Calculations with MACE-MPA-0 in MACE are used to determine the biaxial strain in the (001) plane at which the in-plane stress of AlGa3InSb5 (Imm2) comes to 0.734 GPa, within a tolerance of 0.100 GPa. The settings available for the runs are limited to -2.4, -1.2, +1.2 and +2.4 %.

The search opens with a run at -2.4 %, and the result is -1.554 GPa. The result up to this point is too low. It is known that more stretching needs more tensile stress, so the setting has to be shifted accordingly, and with +1.2 % the calculation gives 0.728 GPa. With this result inside the tolerance, the search stops, having taken two runs in total.